Screening crystals that contain antimony for a target mean nearest-neighbour distance

We sought, among 11 crystals that contain antimony, a crystal with a mean nearest-neighbour distance of 1.94 Å to within 0.04 Å. Candidates were calculated one after another with PBE using VASP. The candidates and their previously known mean atomic mass are as follows.

```
candidate           mean atomic mass (u)
AlGa2Sb3 (P3m1)                       89
In2BSbP2 (I4mm)                       71
Ga2In2Sb3P (R3m)                      96
Sn4Sb2BrCl (P2/m)                    104
Cr2BiSb (P-6m2)                      109
Al3InSb2As2 (Cmm2)                    74
Al4SbAs3 (Pmm2)                       57
GaIn2SbAs2 (P3m1)                     95
TaSbO5 (C2/m)                         55
In4Bi3Sb (I4mm)                      151
B4SbAsP2 (R3m)                        38
```

The choice of candidates was guided by earlier results for crystals that contain antimony, in which a higher mean atomic mass mostly goes with a larger mean nearest-neighbour distance. The search started with In4Bi3Sb, whose mean nearest-neighbour distance comes out as 3.11 Å. Since the result is too high, TaSbO5, whose mean atomic mass is lower at 55 u, was calculated next, giving 1.95 Å. This crystal thus satisfies the target of 1.94 Å within the tolerance and is the one sought.